This section describes a search among 12 crystals of three elements for a minimum direct gap of 3.87 eV, allowing 0.20 eV. Candidates are calculated one at a time with HSE06 in VASP 6.6.1. Earlier calculations provide the mean nearest-neighbour distance of every candidate. These values are collected in the following table.

| candidate | mean nearest-neighbour distance (Å) |
|---|---|
| Mg5ZnO6 (P-6m2) | 2.0104 |
| Ge2TeSe (R3m) | 2.7265 |
| NbTlF8 (Amm2) | 1.9864 |
| CsSnI3 (Cmcm) | 3.3337 |
| LiInSe2 (R-3m) | 2.7670 |
| Ga3In2As5 (Imm2) | 2.4899 |
| CsNbO3 (P4mm) | 2.1077 |
| HgPbS2 (P-4m2) | 2.6554 |
| GeSnO4 (I-4) | 1.7719 |
| ScAuTe2 (R-3m) | 2.6595 |
| Rb3TeF (Pm-3m) | 3.0079 |
| SrCaO2 (R-3m) | 2.4728 |

For crystals of three elements, earlier results indicate that the minimum direct gap is mostly smaller where the mean nearest-neighbour distance is larger. The choice of candidates follows this trend. Our first calculation is for Ga3In2As5, and the result is 0.75 eV. We are below the target, so a crystal with a smaller mean nearest-neighbour distance comes next. For GeSnO4, with 1.7719 Å, the value is 4.95 eV. The linear estimate from the last two results is a mean nearest-neighbour distance of about 1.9565 Å. Among the remaining crystals, NbTlF8, with 1.9864 Å, is nearest, and its value is 4.29 eV. If the value changed linearly with the mean nearest-neighbour distance, the target would lie at about 2.1229 Å. Of the candidates still open, CsNbO3 (2.1077 Å) is the closest, and it gives 3.93 eV. With this value inside the tolerance, the search is complete after four runs, and this crystal is the one sought.